At which strain along [110] under uniaxial stress does the uniaxial stress of Mg2ZnCdO4 (P-4m2) come to 1.1 GPa, within 0.1 GPa? We answer this with calculations using PBEsol in VASP 6.6.1. Runs are possible only at -2, -1, +1 and +2 %, and the search therefore stays within this set.

We start at +1 % and obtain 0.5 GPa. So far the value is too low. We know that more stretching needs more tensile stress. The next run therefore uses +2 % and returns 1.1 GPa. This is close enough to the target of 1.1 GPa, and the protocol ends after two runs.